The question to be answered is which of 13 crystals with the cubic Laves structure has a density of 10.574 g/cm³, within 0.400 g/cm³. The density is calculated for one candidate at a time with PBE in GPAW 26.7.0. The following table gives the known mean atomic mass of every candidate.

```
candidate  mean atomic mass (u)
ZrW2                      153.0
LuAl2                      76.3
ScCo2                      54.3
LaPt2                     176.4
HfMo2                     123.5
MgCd2                      83.0
CsHg2                     178.0
SrZn2                      72.8
CsZn2                      87.9
CsP2                       65.0
Co2Mo                      71.3
SrPt2                     159.3
Au2Bi                     201.0
```

Earlier results for crystals with the cubic Laves structure show a tendency for a higher mean atomic mass to go with a higher density, and this tendency guides the search. For Au2Bi, taken first, the density comes out as 15.049 g/cm³. A value above the target calls for a crystal with a lower mean atomic mass. The choice falls on ZrW2 (153.0 u), which yields 13.624 g/cm³. This is too high, so a crystal with a lower mean atomic mass is taken next: HfMo2, whose mean atomic mass is 123.5 u. It gives 11.337 g/cm³. As the result is too high, CsZn2 is taken next, its mean atomic mass of 87.9 u being lower. The calculation gives 4.648 g/cm³. On the basis of the results obtained and the rule used to guide the search, the required crystal is expected to have a mean atomic mass between 87.9 u and 123.5 u. None of the candidates not yet calculated falls within this interval. The closest value found is that of HfMo2, 11.337 g/cm³, and the search is therefore ended after four runs.